The aim is to find the pressure that brings the maximum zone-centre phonon frequency without LO shift of LiO (P6_3/mmc) to 838 cm⁻¹, within a tolerance of 1 cm⁻¹. The calculations are carried out with PBEsol in Quantum ESPRESSO. Only the settings 0, 1.5, 3, 4.5 and 6 GPa were available for the calculations.

At 0 GPa, the result was 827 cm⁻¹. Because the first run was made at the extreme setting and its result was too low, the search can proceed in one direction only. The run at 3 GPa followed and gave 835 cm⁻¹. The last two results, joined by a straight line, indicate roughly 4.1 GPa. At 4.5 GPa, the closest setting, the result was 840 cm⁻¹. No available setting gives a result within the tolerance. The two settings on either side of the target of 838 cm⁻¹ are 3 GPa and 4.5 GPa, and the closer of them is 4.5 GPa, which gave 840 cm⁻¹. Linear interpolation between their results indicates a setting of about 3.9 GPa.

All runs mentioned so far are summarised below, in the order they were made.

| pressure (GPa) | max. phonon at Γ, no LO shift (cm⁻¹) |
|---|---|
| 0 | 827 |
| 3 | 835 |
| 4.5 | 840 |